Calculations with WC in SIESTA 5.4.2 are used to find at which strain along [010] under uniaxial stress the volume per atom of Ga3InAs2N2 (Pm) comes to 18.04 Å³, within 0.01 Å³. Runs are possible only at -0.5, 0, +0.5 and +1 %.

The first run, at +1 %, gives 18.16 Å³. The value so far is too high. Since stretching a crystal usually gives it more volume, the next setting is +0.5 %. It gives 18.12 Å³. From a straight line through the last two points, the target lies at about -0.50 %. The run at -0.5 % gives 18.05 Å³. This lies within the tolerance. The search stops here, after three runs.